My goal was to find, among 11 crystals of space group R-3m, one whose maximum zone-centre phonon frequency without LO shift comes to 260.2 cm⁻¹ within 50.0 cm⁻¹. I ran PBE calculations in the unnamed plane-wave code for one candidate at a time. Earlier calculations give the volume per atom for each candidate, as follows:

```
candidate  volume per atom (Å³)
Zr3Ta2C5                 12.229
Ga6As                    24.140
Sb                       31.865
LiAlO2                    8.268
SnP3                     21.631
GaP                      21.022
BP                       11.814
B13C2                     7.462
LiHF2                     8.885
Nb2CN                    11.132
AlP                      21.488
```

I chose with one rule in mind: for crystals of space group R-3m, earlier results show the volume per atom and the maximum zone-centre phonon frequency without LO shift mostly move in opposite directions, so a larger volume per atom points to a lower maximum zone-centre phonon frequency without LO shift. The first crystal I calculated was BP, which gave 830.5 cm⁻¹. The result exceeded the target, and a candidate with a larger volume per atom was chosen, SnP3 at 21.631 Å³. This gave 390.6 cm⁻¹. A straight line through the last two results puts the target at a volume per atom of about 24.541 Å³. Of the crystals left, Ga6As comes nearest (24.140 Å³), and it gave 270.3 cm⁻¹. That makes this the crystal I was after, matching 260.2 cm⁻¹ closely enough.